For ZrHf4N5 (R-3m), the lattice parameter c depends on the pressure. The search seeks a lattice parameter c of 38.71 Å, within 0.03 Å. The calculations use VASP with PBEsol. Calculations are available only at 0, 5, 10 and 15 GPa.

The first run, at 0 GPa, gives 39.12 Å.

So far the value was too high. The search moved to 5 GPa because pressure usually shortens the lattice parameters. This run gave 38.90 Å.

The last two runs define a straight line. It meets the target at about 9.3 GPa. The next run is at 10 GPa, the nearest setting. The result is 38.70 Å.

This is within the tolerance, and the search ended.